Among 14 sheets that contain zirconium, the search looks for one with a band gap of 1.409 eV (within 0.060 eV). Each candidate is calculated separately with r2SCAN in VASP.

Listed below is the mean nearest-neighbour distance for each candidate, known from calculations carried out earlier.

```
candidate   mean nearest-neighbour distance (Å)
ZrCl2                                     2.624
ZrSn2Se5S                                 2.659
Zr3Te2Se3S                                2.696
Zr4SeS7                                   2.576
ZrSnTe4                                   2.923
ZrSn2Se6                                  2.703
ZrBr2                                     2.763
ZrHfSn2S8                                 2.541
ZrPt2Se2S4                                2.435
ZrTiS6                                    2.289
ZrI2                                      2.943
Zr2Pt2SeS7                                2.437
ZrTe5                                     2.889
ZrSnTe3S                                  2.727
```

Within sheets that contain zirconium, previous results show an opposite trend between the two properties: as the mean nearest-neighbour distance increases, the band gap mostly decreases. The next candidate is chosen with this in mind.

First, ZrBr2 is calculated. Its band gap is 0.721 eV. To bring the result up, the search picks a crystal with a smaller mean nearest-neighbour distance: ZrHfSn2S8 (2.541 Å). It gives 1.675 eV. By a linear estimate from the last two results, the target corresponds to a mean nearest-neighbour distance near 2.603 Å. The closest remaining candidate is ZrCl2 (2.624 Å), which yields 0.762 eV. A linear estimate from the last two results places the target near a mean nearest-neighbour distance of 2.565 Å. The closest remaining candidate is Zr4SeS7, at 2.576 Å. It gives 1.397 eV. The search stops here, since this crystal is the one that was looked for.